Setting the in-plane stress of Al2InNi (P2/m) by adjusting the biaxial strain in the (001) plane

The question here is at which biaxial strain in the (001) plane the in-plane stress of Al2InNi (P2/m) reaches 2.44 GPa, to within 0.30 GPa. We answer it with PBE calculations in VASP 6.6.1. The set of possible runs is fixed: -2.4, -1.2, +1.2 and +2.4 %.

At +2.4 %, the first value obtained is 3.00 GPa. The value so far is too high. Since more stretching needs more tensile stress, the next run moves to +1.2 %, which gives 1.56 GPa. The target of 2.44 GPa sits between the values for the adjacent settings +1.2 % and +2.4 %, and neither lies within the tolerance. The search therefore stops with no setting found. The best of the two is +2.4 %, at 3.00 GPa, and linear interpolation suggests the target would be reached at about +1.9 %.